At what biaxial strain in its plane does the minimum direct gap of WS2 (single layer) reach 1.46 eV within 0.02 eV? Runs with PBE in Quantum ESPRESSO settle this. Calculations are available only at 0, +1, +2 and +3 %, so the answer must be chosen from these settings.

The first run, at 0 %, gives 1.82 eV. The value from the first run, made at a limiting setting, exceeds the target. The search therefore continues on the only side left, where +1 % gives 1.69 eV.

From a linear estimate based on the last two runs, the target should lie near +2.8 %. The run at +3 %, the nearest available setting, gives 1.46 eV. This meets the target of 1.46 eV within the tolerance, and no further runs are needed.

The following table summarizes every run in the sequence in which it was carried out.

```
strain (%)  minimum direct gap (eV)
0                              1.82
1                              1.69
3                              1.46
```